The task is to find, among 11 crystals that contain aluminium, one whose shear modulus is 137.55 GPa within 4.00 GPa. The shear modulus comes from PBEsol calculations in Quantum ESPRESSO 7.5, run for one candidate at a time.

Here is the formation energy of each candidate, taken from earlier calculations:

```
candidate             formation energy (eV/atom)
YAlN2 (P4/mmm)                             −1.17
AlCuRh2 (P4/mmm)                           −0.52
Al2Cu (antifluorite)                       −0.19
Al2GaAs2P (I-4m2)                          −0.43
Al3BP2N2 (P-4m2)                           −0.78
Al4AsP3 (I-42m)                            −0.54
Al2GaAsP2 (I-4m2)                          −0.46
ScAl2InN4 (R3m)                            −1.06
AlFe (CsCl type)                           −0.33
Al3Ag (P-6m2)                              −0.04
Al3Cu5 (Cmmm)                              −0.21
```

Earlier results for crystals that contain aluminium show that those with a higher formation energy mostly have a lower shear modulus. That guides the choice of the next candidate.

The search begins with Al4AsP3, which gives 44.34 GPa. Since the value falls short, a candidate with a lower formation energy comes next. That is YAlN2 (−1.17 eV/atom), which gives 139.53 GPa. That is within the tolerance, so this crystal is the one being looked for.